Finding the number of layers that gives As (Cmce) its desired band gap

Calculations with r2SCAN+D4, performed in VASP 6.6.1, are used to locate the number of layers at which As (Cmce) has a band gap of 0.43 eV, within 0.04 eV. Before these calculations, the structures were relaxed with a different method, r2SCAN+D3(BJ). Calculations are available only at the following settings: 1, 2, 3 and 5 layers.

The first run, at 5 layers, gives 0.24 eV. Since the first run already used an extreme setting and its result came out too low, there was no choice about the direction of the next step. That step was 2 layers, with a result of 0.61 eV. As the target lies between the outcomes at 2 layers and 5 layers, the following calculation is placed at 3 layers, and it returns 0.41 eV. That is close enough to the target of 0.43 eV, so the search stops after three runs.

The following table summarises each of these runs in turn, from the first to the last.

| layers | band gap (eV) |
|---|---|
| 5 | 0.24 |
| 2 | 0.61 |
| 3 | 0.41 |